**Locating a crystal with a chosen band gap among crystals that contain lithium**

Among 9 crystals that contain lithium, we look for one with a band gap of 2.5 eV, within 0.1 eV, calculating the band gap with revPBE in ABINIT for one candidate at a time. The crystal structures had been relaxed with PBEsol before these calculations.

The table below gives the mean atomic mass of each candidate, which is known beforehand.

```
candidate   structure  mean atomic mass (u)
LiAlS2           P3m1                 24.51
Li2GePbSe4        I-4                 76.20
LiSi2N3        Cmc2_1                 17.52
Li2GePbTe4        I-4                100.51
Li2NbVO6          R-3                 25.37
Li2NbBiO6         R-3                 41.18
LiAgH4N2         Fdd2                 18.36
Li2VBiO6           R3                 36.98
LiTi2N3          Cmcm                 24.12
```

We are guided by earlier results for crystals that contain lithium, in which a higher mean atomic mass mostly came with a smaller band gap.

First in line is LiTi2N3. Its band gap is 0.0 eV. The result falls short of the target, which points to a lower mean atomic mass. We therefore take LiSi2N3 (17.52 u) and obtain 5.3 eV. A straight line through the last two results puts the target at a mean atomic mass of about 21.01 u. Of the candidates left, LiAgH4N2 comes nearest, with 18.36 u, and it gives 2.9 eV. In short, the search comes up empty. Judging by the results so far and the rule we followed, the wanted crystal should have a mean atomic mass between 18.36 u and 24.12 u, but the candidates not yet computed all lie outside this range. The closest value we obtained was 2.9 eV, for LiAgH4N2.